### A target formation energy among crystals of space group I-4m2

Task: find, among 11 crystals of space group I-4m2, a crystal whose formation energy is -1.410 eV/atom (tolerance 0.060 eV/atom). Method: PET-MAD-S 1.6, program: UPET, one candidate per run. The candidates, with their known mean atomic mass:

```
candidate   mean atomic mass (u)
YSc2InN4                    43.7
SiGe5                       65.2
Be2Cd3Se4S                  70.3
AlGa2As3                    65.2
Al2BAs2P                    40.9
In2SnTe2S2                  95.4
HfBN2Cl                     50.6
GaSb                        95.7
Au4NF                      136.8
Ga2InSb3                   103.3
Mg3SeS2                     36.0
```

In earlier results for crystals of space group I-4m2, the mean atomic mass and the formation energy mostly rise together: a higher mean atomic mass, a higher formation energy. This trend guides the search among the candidates.

First candidate: In2SnTe2S2, with -0.361 eV/atom. Too high, so a lower mean atomic mass is chosen: HfBN2Cl, at 50.6 u. Result: -1.385 eV/atom. This crystal meets the target -1.410 eV/atom within the tolerance, so it is the one sought. The search ends after two runs.